At which strain along [001] under uniaxial stress does WBi2O6 (Cmce) reach a volume per atom of 14.04 Å³, within 0.01 Å³? We determine this by PET-OMat-S calculations with UPET 0.3.1. Keep in mind that calculations are possible at -1, 0, +1 and +2 % and at no other settings.

At 0 %, the first calculation gives 14.08 Å³.

Known from physics: stretching a crystal usually gives it more volume. With the current value too high, the search moves to -1 % and obtains 14.04 Å³. That is close enough to the target, and no further run is needed.